Here the question was which of 14 crystals that contain chlorine reaches a volume per atom of 30.458 Å³, to within 0.500 Å³. The candidates were done one after another with PBE in GPAW.

The mean atomic mass of every candidate was known beforehand. Here it is:

| candidate | structure | mean atomic mass (u) |
|---|---|---|
| ZnTl2ICl3 | P2_1 | 101 |
| CsRbSn4Br5Cl5 | P1 | 79 |
| BaCl2 | P-62m | 69 |
| Sr2Bi2BrClO4 | Amm2 | 77 |
| LaYCl6 | P-6 | 55 |
| Cs2InAgCl6 | Fm-3m | 70 |
| Rb2Ge2I3Cl3 | Pmmm | 80 |
| Na2CuBr2Cl | P3m1 | 51 |
| BaSrCl2F2 | Imma | 56 |
| K5Br2Cl3 | C2/m | 46 |
| CsRbSnBrCl5 | Imm2 | 66 |
| Na4BrCl3 | Pm-3m | 35 |
| K2SnCl6 | P4/mnc | 46 |
| NaCl | rock salt | 29 |

For crystals that contain chlorine, earlier results suggest a trend: the mean atomic mass and the volume per atom tend to rise together, so those with a higher mean atomic mass mostly have a larger volume per atom. This guides which one to pick. I started with LaYCl6, which gives 25.705 Å³. That is too low, so the next candidate should have a higher mean atomic mass: Cs2InAgCl6, with a mean atomic mass of 70 u. It gives 30.167 Å³. This crystal is the answer, since its result is within the tolerance of the target.